# The volume per atom of MgZn3O4 (I-42m) as a function of biaxial strain in the (100) plane

For MgZn3O4 (I-42m), which biaxial strain in the (100) plane brings the volume per atom to 12.28 Å³, give or take 0.01 Å³? We find out by running PBE in VASP. Only the settings -1.5, -0.75, 0, +0.75 and +1.5 % can actually be computed here.

A first run at +0.75 % comes out at 12.37 Å³.
We are too high at the moment. Recall that stretching a crystal usually gives it more volume. Following that, we try 0 % next, which gives 12.33 Å³.
The last two runs, joined by a straight line, point to roughly -0.94 %. We take -0.75 %, the nearest option, which gives 12.28 Å³.
That meets the target, so we stop after three runs.

Putting it all together, the runs appear below in the sequence they were carried out.

```
strain (%)  volume per atom (Å³)
0.75                       12.37
0                          12.33
-0.75                      12.28
```